Finding the share of Hf replaced by Si that gives Hf3GeO8 (C2/m) a set formation energy

Goal: a formation energy of -3.01 eV/atom ± 0.03 eV/atom for Hf3GeO8 (C2/m), by varying the share of Hf replaced by Si. Calculations: MACE-MPA-0+D3(BJ), MACE 0.3.16. The calculations can be run at 0, 33.3, 66.7 and 100 % and at no other setting.

At 66.7 %: -2.78 eV/atom. Too high, and one run shows no direction, so a second run follows at 100 %: -2.64 eV/atom.

A straight line through the last two runs reaches the target near 12 %. The nearest available setting, 0 %, gives -3.24 eV/atom. Drawing a straight line through the last two results gives roughly 38 %. The closest setting, 33.3 %, yields -2.99 eV/atom. The result is close enough to -3.01 eV/atom, so the search is complete after four runs.